Which of 11 crystals of three elements has a transverse speed of sound of 2.87 km/s, within 0.09 km/s? To answer this, the transverse speed of sound was calculated one candidate at a time using PBEsol in GPAW 26.7.0.

For each candidate, the mean atomic mass is already known, as shown in the table below.

```
candidate         structure  mean atomic mass (u)
Ti3TaC4               Pm-3m                  46.6
LuYF6                  P2/m                  47.2
Ge4Te3Se              Pm-3m                  94.0
NbRuGe                P-6m2                  88.9
CsNa2Sb             Heusler                  75.2
CdSn3S4               Pm-3m                  74.6
CaMnF6                Fm-3m                  26.1
Li2CuBr3              P-3m1                  52.9
ScNiP          half-Heusler                  44.9
SiPbO3     cubic perovskite                  56.7
Cu2BrCl               P-4m2                  60.6
```

Earlier results for crystals of three elements show that those with a higher mean atomic mass mostly have a lower transverse speed of sound, and this trend was used to guide the choice of candidates.

I started with CsNa2Sb, and its transverse speed of sound comes out as 1.56 km/s. As this is too low, a crystal with a lower mean atomic mass was needed, so Li2CuBr3 (mean atomic mass of 52.9 u) came next and gave 1.80 km/s. The result is too low, which points to a lower mean atomic mass. The next candidate is therefore CaMnF6, with a mean atomic mass of 26.1 u, and it gives 3.11 km/s. Because the last result is too high, ScNiP was taken next, as its mean atomic mass of 44.9 u is higher, and the calculation gives 3.93 km/s. This does not fit the rule of thumb, since the result for ScNiP is further from the target, which means that more than the mean atomic mass is involved, and the search continues. Since the result is too high, I chose a crystal with a higher mean atomic mass next, namely LuYF6 (47.2 u), and it gives 2.82 km/s. As this falls within the allowed deviation from 2.87 km/s, this crystal is the one that was sought, and the search stopped here.